Looking among 11 films with (100) faces for a band gap of 2.5 eV within 0.1 eV. Band gap is calculated for one candidate at a time, with PBEsol in the unnamed plane-wave code.

The mean nearest-neighbour distance of each candidate is known from earlier calculations.

\begin{tabular}{lrrr}
\hline
candidate & crystal structure & film & mean nearest-neighbour distance (Å) \\
\hline
Sc4AlN5(100) & I4/m & 10.4 Å & 2.087 \\
Ba2Cu2O3(100) & C2/m & 6.5 Å & 1.962 \\
Sr2GaSbO6(100) & I4/m & 5.5 Å & 1.994 \\
Cu2SnTe3(100) & Imm2 & 6.5 Å & 2.545 \\
YTaO4(100) & P2\_1 & 10.2 Å & 1.996 \\
Cd3Hg2SeS4(100) & I-4m2 & 4.2 Å & 2.461 \\
NiPtMo(100) & Imm2 & 6.7 Å & 2.529 \\
SrO2(100) & Cmcm & 10.3 Å & 1.806 \\
MgBi2O6(100) & P4\_2/mnm & 4.9 Å & 2.035 \\
Al2In2S5O(100) & C2 & 9.1 Å & 2.194 \\
CuBiS2(100) & Pnma & 9.2 Å & 2.356 \\
\hline
\end{tabular}

For films with (100) faces, earlier results link a larger mean nearest-neighbour distance mostly to a smaller band gap, which guides the next choice. The first candidate, Ba2Cu2O3(100), gives 1.7 eV. The result is too low, so SrO2(100) follows, its mean nearest-neighbour distance smaller at 1.806 Å. Result 2.5 eV. This is the crystal sought, found after two runs.